**Finding the biaxial strain in the (001) plane that gives TaNO (C2/m) a target density**

For TaNO (C2/m), the biaxial strain in the (001) plane is varied until the density comes to 8.876 g/cm³ within 0.020 g/cm³. Runs use UPET with PET-OMAD-S. The available settings are -1.6, -0.8, 0, +0.8 and +1.6 %. Runs at other settings are not possible.

The search starts at 0 % with a result of 8.725 g/cm³. The current value is too low. Since stretching a crystal usually lowers its density, the next run uses -0.8 %, which gives 8.822 g/cm³. The linear estimate from the last two runs is about -1.25 %. The next run uses the nearest available setting, -1.6 %, and gives 8.919 g/cm³. Between -1.6 % and -0.8 %, two neighbouring settings, the result passes 8.876 g/cm³ without either run falling within the tolerance. The best available setting is -1.6 %, with 8.919 g/cm³, and a linear estimate puts the target at about -1.25 %.